To identify a crystal with a surface energy of 0.50 J/m² (tolerance 0.02 J/m²) among 11 films that contain strontium, SevenNet-l3i5 calculations were run in SevenNet for one candidate at a time.

For each candidate, the mean nearest-neighbour distance was already available from earlier calculations and is listed here.

| candidate | crystal structure | film | mean nearest-neighbour distance (Å) |
|---|---|---|---|
| SrAuSi3(100) | I4mm | 8.9 Å | 2.622 |
| Sr2CuO3(001) | Immm | 6.3 Å | 2.166 |
| Sr3As4(010) | Fdd2 | 4.4 Å | 2.770 |
| Sr2AlO4(100) | I4/mmm | 9.4 Å | 2.088 |
| Ba2Sr2P2O(100) | I4/mmm | 7.2 Å | 2.824 |
| SrO(001) | rock salt | 10.3 Å | 2.527 |
| SrCa3O4(11-20) | R-3m | 6.9 Å | 2.264 |
| SrTiO3(100) | I4/mcm | 5.5 Å | 1.976 |
| SrCO3(110) | Pnma | 11.2 Å | 1.532 |
| Sr2TiO4(001) | I4/mmm | 12.5 Å | 2.146 |
| SrCaPBr(110) | P4/mmm | 9.2 Å | 2.939 |

The choice was guided by earlier results for films that contain strontium, in which a larger mean nearest-neighbour distance mostly went with a lower surface energy.

1. For SrCaPBr(110), the first crystal calculated, the result was 0.29 J/m².
2. As the last result was too low, the search moved to a smaller mean nearest-neighbour distance and took SrAuSi3(100) (2.622 Å), giving 0.49 J/m².

This value agreed with the target of 0.50 J/m² within the tolerance, and the crystal was taken as the one sought.